The thickness of a film with (11-20) faces needed for a set surface energy of NaBiS2 (R-3m)

For NaBiS2 (R-3m), find the thickness of a film with (11-20) faces that gives a surface energy of 0.488 J/m², within 0.008 J/m². Method PET-OMAD-S, program UPET. Only 4.1, 8.1, 12.2 and 16.3 Å are available as settings.

First run at 16.3 Å: 0.505 J/m². Too high at the first run, which used the outermost setting. The next run therefore uses 12.2 Å and gives 0.484 J/m². That meets the target of 0.488 J/m² within tolerance after two runs. Search complete.